### Control of mean nearest-neighbour distance in SnTe (Pnma) by biaxial strain in the (100) plane

At which biaxial strain in the (100) plane does the mean nearest-neighbour distance of SnTe (Pnma) reach 3.023 Å, within 0.001 Å? This is answered by calculations with rVV10 in the unnamed plane-wave code. Runs can be carried out at -3, -2, -1 and 0 %, and at no other setting.

A first calculation at 0 % gives 3.011 Å. An extreme setting was used first, and the value it produced is below the target. Because no setting lies further out, the search proceeds inward to -1 %, which gives 3.017 Å. A straight line through the last two runs reaches the target at about -2.0 %. The nearest available setting is -2 %, which gives 3.023 Å. The target is reached within the tolerance after three runs, and the search ends here.